r2SCAN+rVV10 calculations in the unnamed plane-wave code are run on 16 crystals of space group C2/m, one at a time, until one shows a formation energy of −2.90 eV/atom within 0.10 eV/atom.

From earlier calculations, the candidates have the following mean nearest-neighbour distances:

```
candidate     mean nearest-neighbour distance (Å)
As4Te3S3                                   2.5724
Li2TaNbO6                                  1.9779
Zr8C3N5                                    2.3016
HfSnSeS3                                   2.5650
Sc6InN7                                    2.2270
CaMg3Cl8                                   2.5281
Lu2Si2O7                                   1.7285
NbPtSe2S2                                  2.4698
Ti2TaSe6                                   2.5541
Al2O3                                      1.7842
Ti2MoSe6                                   2.5296
YAl5N6                                     2.0327
TiPtS4                                     2.4062
Ti2TaS6                                    2.4232
TiNb2SnSe4S4                               2.5345
GeSnBi4Te8                                 3.0446
```

Among crystals of space group C2/m, a larger mean nearest-neighbour distance has mostly gone with a higher formation energy in earlier results, and the search uses this.

Ti2MoSe6 is calculated first and gives −1.01 eV/atom. This is too high, so the next candidate has a smaller mean nearest-neighbour distance: YAl5N6, at 2.0327 Å. It gives −1.41 eV/atom. The result lies above the target. A crystal with a smaller mean nearest-neighbour distance comes next, Lu2Si2O7 (1.7285 Å), and gives −3.54 eV/atom. A straight line through the last two results puts the target at a mean nearest-neighbour distance of about 1.8199 Å. Of the remaining candidates, Al2O3 comes nearest (1.7842 Å) and gives −3.35 eV/atom. The result lies below the target. A crystal with a larger mean nearest-neighbour distance comes next, Li2TaNbO6 (1.9779 Å), and gives −2.84 eV/atom. This crystal is the one that was looked for, so the search ends after five runs.